Among 12 crystals of three elements, one is wanted with a minimum direct gap of 2.999 eV, give or take 0.090 eV. The minimum direct gap comes from SCAN0 calculations in VASP 6.6.1, run for one candidate at a time. The crystal structures were relaxed with HSE06 before these calculations.

To guide the choice, the mean atomic mass is known for all candidates:

| candidate | structure | mean atomic mass (u) |
|---|---|---|
| GaCuS2 | I-42d | 49.35 |
| NiPbO2 | Cmcm | 74.47 |
| AgGaS2 | I-42d | 60.43 |
| GaAuS2 | I-42d | 82.70 |
| Ag2GeS3 | Cmc2_1 | 64.09 |
| LuYN2 | P-3m1 | 72.97 |
| Zn3CdSe4 | Cm | 78.05 |
| MgZn3Se4 | Cm | 67.04 |
| Zn3HgSe4 | Cm | 89.08 |
| ZrSnS4 | P-4m2 | 56.36 |
| KGaS2 | I-42d | 43.24 |
| NaGaS2 | I-42d | 39.21 |

For crystals of three elements, earlier results point to a simple pattern: the mean atomic mass and the minimum direct gap tend to move in opposite directions. A higher mean atomic mass mostly means a smaller minimum direct gap, and the choice follows from that.

The first candidate is NiPbO2, and its minimum direct gap comes out as 3.725 eV. Too high. Moving to a higher mean atomic mass, the next choice is Zn3HgSe4 (89.08 u), which yields 2.334 eV. The last two results, joined by a straight line, suggest a mean atomic mass of about 82.10 u. Next is therefore GaAuS2, at 82.70 u, the nearest remaining candidate, giving 1.804 eV. Against the rule of thumb, GaAuS2 ends up further from the target. Clearly the mean atomic mass is not the only thing that matters here, so the search continues. To bring the value up, a crystal with a lower mean atomic mass is needed. Zn3CdSe4, with a mean atomic mass of 78.05 u, gives 2.946 eV. This is the crystal that was being looked for, so the search ends here.